Among 14 crystals that contain copper, we look for one whose c-axis phonon-limited resistivity at 300 K lies within 0.9 μΩ cm of 8.9 μΩ cm. The calculations use the unnamed code at the PBEsol level, one candidate at a time. The candidates and their Drude plasma energy, as found in earlier calculations, are as follows.

```
candidate  structure  Drude plasma energy (eV)
TaAlCuAg        P4mm                       4.8
CuAgIrRu        P3m1                       6.2
Ti2CuW        P4/mmm                       4.8
NiCu2Pt       I4/mmm                       5.9
Al4Cu           I4/m                       9.8
LuCu2Si2      I4/mmm                       4.9
TaAlCoCu        P4mm                       4.6
AlNiCu2       P4/mmm                       6.4
AlCu2Ag         P4mm                       8.2
CuIr3          P-6m2                       6.7
Al2Cu      CdI2 type                       7.6
CuO         P4_2/mmc                       3.7
Cu3Ag         I4/mmm                       8.8
AlCuAg          P3m1                       7.6
```

In earlier results for crystals that contain copper, crystals whose Drude plasma energy is higher mostly have a c-axis phonon-limited resistivity at 300 K that is lower. This trend steers the search.

The search starts with CuAgIrRu. Its c-axis phonon-limited resistivity at 300 K comes out at 16.6 μΩ cm.

The result lies above the target. We therefore move to a higher Drude plasma energy and try Al2Cu (7.6 eV), which gives 8.5 μΩ cm.

With this result inside the tolerance, the crystal sought has been found.